The task is to find the share of Ti replaced by Hf at which ZrTi3O8 (C222) has a formation energy of -3.52 eV/atom, allowing a deviation of 0.02 eV/atom. To do so, we perform calculations with MACE-MPA-0 in MACE. In the present case, a calculation can be run at 0, 33.3, 66.7 and 100 % only.

The first run, at 100 %, gives -3.67 eV/atom. With the first run at an end of the range and its result too low, the remaining candidates lie on one side. 33.3 % is run next and gives -3.40 eV/atom.

Assuming a straight line through the two most recent points, we expect the target at about 63 %. The run at 66.7 %, the nearest available setting, gives -3.53 eV/atom. The value agrees with the target of -3.52 eV/atom within the tolerance, which concludes the search after three runs.